# Finding the pressure that gives HfTaNb2C4 (Cmmm) a chosen density

We want the density of HfTaNb2C4 (Cmmm) at 10.77 g/cm³, within 0.01 g/cm³. Calculations with MACE-MPA-0 in MACE 0.3.16 tell us which pressure achieves this. Runs are available at 0, 1.5, 3 and 4.5 GPa and at no other setting, so the answer must be one of these.

We begin at 0 GPa, which gives 10.63 g/cm³. The value so far is too low. Since pressure raises the density, we move to 1.5 GPa, which gives 10.68 g/cm³.

If we draw a straight line through the last two results, it hits the target near 4.2 GPa. At 4.5 GPa, the nearest setting, we obtain 10.77 g/cm³. We are now within the tolerance, so no further run is needed. The search takes three runs in total.